### Setting share of B replaced by Ga to reach a chosen lattice parameter a in BP (zinc blende)

This brief records a search for the share of B replaced by Ga that brings the lattice parameter a of BP (zinc blende) to 4.82 Å, to within 0.05 Å, using PBE as implemented in CP2K. Results can be obtained at 0, 25, 75 and 100 %. Intermediate or additional settings are not available.

The run at 0 % returns 4.55 Å. An extreme setting was used for the first run, and the resulting value fell short of the target. The remaining settings all lie on one side of it. Of these, 75 % came next and gave 5.28 Å.

On a linear estimate from the last two runs, about 28 % is required. The run at 25 %, closest to this, gives 4.80 Å. With this result inside the tolerance, the search stops.